To find the pressure that brings the mean nearest-neighbour distance of SiC (wurtzite) to 1.84 Å within 0.01 Å, a series of MEAM calculations was run in LAMMPS. Calculations are, however, available only at 0, 5, 10 and 20 GPa, so the answer must be drawn from these settings alone.

The calculation at 0 GPa returns 1.89 Å. Because pressure usually brings the atoms closer together, a value that is too high indicates which side of the range to explore. The next run, at 10 GPa, yields 1.86 Å. Taking the last two results to lie on a straight line gives an estimate of about 16.7 GPa, and the run is made at the nearest available setting, 20 GPa. It gives 1.84 Å. This agrees with the target of 1.84 Å to within the tolerance, and the search ends after three runs.